The question here is which pressure brings the lattice parameter c of Cu2SnPbS5 (P3m1) to 14.6044 Å, within 0.0200 Å. I ran rev-vdW-DF2 in VASP to find it. The available runs cover 0, 0.5, 1 and 2 GPa and nothing in between.

The first run, at 0 GPa, gives 14.6443 Å. With the value too high, I used what is known from physics: pressure usually shortens the lattice parameters. That pointed me to 0.5 GPa, and the run gave 14.5469 Å. Neither 0 GPa nor 0.5 GPa gives a result within the tolerance, although these neighbouring settings bracket the target of 14.6044 Å. 0 GPa is the closer of the two, with 14.6443 Å. If the value changes linearly between them, the target lies at about 0.20 GPa.